**Finding the biaxial strain in the (001) plane at which GaInAsP (Cm) reaches a given density**

We seek the biaxial strain in the (001) plane at which GaInAsP (Cm) has a density of 4.631 g/cm³. A deviation of 0.020 g/cm³ is accepted. The density is calculated with PET-OMat-S, using UPET. Runs are possible at -3, -1.5, 0, +1.5 and +3 %, and at no other setting.

At 0 %, the starting point, the value is 4.814 g/cm³. The current value is too high. We recall that stretching a crystal usually lowers its density. This points to +3 % as the next setting, and the calculation gives 4.642 g/cm³. This lies within the tolerance of the target, so the search ends.